### Finding the biaxial strain in the (10-10) plane that gives AlInO3 (R32) a chosen volume per atom

Which biaxial strain in the (10-10) plane gives AlInO3 (R32) a volume per atom of 10.40 Å³, within 0.03 Å³? To find out, we calculate the volume per atom with PET-MAD-S 1.6 in UPET 0.3.1 at several settings. Only the settings -2, -1, 0, +1 and +2 % are open to calculation, and no values in between can be tried.

Our first calculation is made at 0 %. It gives 10.53 Å³. So far the value is too high. Physics gives a clear hint here: stretching a crystal usually gives it more volume. Following that hint, we move to −2 % and obtain 10.29 Å³.

A straight line through the last two runs reaches the target at about −1.1 %. The nearest setting available is −1 %, which gives 10.41 Å³. We have our answer: −1 %, giving 10.41 Å³. It took three runs to get there.